For GaSb (zinc blende), runs with PBE+D3(BJ) in VASP were used to locate the pressure that gives a band gap of 0.66 eV ± 0.02 eV. Calculations are available only at the following settings: 0, 2, 4, 6 and 8 GPa.

The run at 0 GPa, the first of the series, gives 0.00 eV.

A value that is too low at the outermost setting leaves only one direction open. This was the outcome of the first run, and the search continued with 2 GPa, which gave 0.26 eV.

A linear estimate from the last two results places the target near 5.1 GPa. The closest setting, 6 GPa, gives 0.60 eV.

Moving further in the same direction, the next run is made at 8 GPa. It gives 0.65 eV.

As the result falls within the tolerance, the search is complete.